## Using the strain along [100] under uniaxial stress to reach a target volume per atom for Rb2PtS2 (Immm)

Using CHGNet 0.3.0 in the chgnet package, we will search for the strain along [100] under uniaxial stress at which the volume per atom of Rb2PtS2 (Immm) comes to 27.362 Å³, allowing a deviation of 0.010 Å³. Keep in mind that runs can only be done at the following settings: -3.6, -2.4, -1.2 and 0 %.

At 0 %, the first run comes out at 27.588 Å³. So far the value is too high. Since stretching a crystal usually gives it more volume, the next setting should lie on the side this points to, so we try −2.4 %. It gives 27.468 Å³. Using a straight line through the two latest results, the estimate is about −4.5 %. The closest setting we can use is −3.6 %, and it yields 27.365 Å³. This meets the target of 27.362 Å³: at −3.6 %, the result is 27.365 Å³, found after three runs in total.

The table below lists every run described above, in the order in which it was made.

```
strain (%)	volume per atom (Å³)
0	27.588
-2.4	27.468
-3.6	27.365
```